### Screening crystals that contain tungsten for a chosen density

I searched 10 crystals that contain tungsten for one with a density of 10.890 g/cm³, allowing 0.200 g/cm³ either way. The density of each candidate came from a separate PBE calculation in GPAW 26.7.0.

Before starting, we already had the mean atomic mass for all candidates, given in the following table.

```
candidate      structure  mean atomic mass (u)
Ta2NbWO8            P2/m                 63.89
ZrTa2WC4            Cmmm                 85.63
NbWMo               I4mm                124.23
Al3WN2              Imm2                 48.80
ZrHfW2P4            Pmm2                 95.16
Nb3WSi4               Pm                 71.86
Zn3WPb3Sb2O14       P321                 63.87
W2Mo              I4/mmm                154.54
ZrTiW2Si4             Pm                 77.39
WMoC              Pna2_1                 97.27
```

For crystals that contain tungsten, earlier results suggest a trend: the mean atomic mass and the density tend to rise together, so those with a higher mean atomic mass mostly have a higher density. This guides which one to pick.

1. Starting with Zn3WPb3Sb2O14, the calculated density is 6.638 g/cm³.
2. Too low, so the next choice is a crystal whose mean atomic mass is higher. That is WMoC, at 97.27 u, and it comes out at 12.882 g/cm³.
3. A linear estimate from the last two runs gives a mean atomic mass of roughly 86.61 u. The nearest crystal still available is ZrTa2WC4 (85.63 u), with a result of 12.509 g/cm³.
4. This is more than the target, which points toward a lower mean atomic mass. Nb3WSi4, with 71.86 u, gives 7.807 g/cm³.
5. From a linear estimate based on the last two results, a mean atomic mass of about 80.89 u is needed. Among the remaining crystals ZrTiW2Si4, at 77.39 u, is nearest to that. It gives 8.438 g/cm³.

So the search ends here with no hit. It is worth seeing how that conclusion is reached. The results and the guiding rule together say the wanted crystal should have a mean atomic mass between 77.39 u and 85.63 u, and when I checked the candidates we had not run yet, none of them fell between those values. The closest result was ZrTa2WC4's, at 12.509 g/cm³.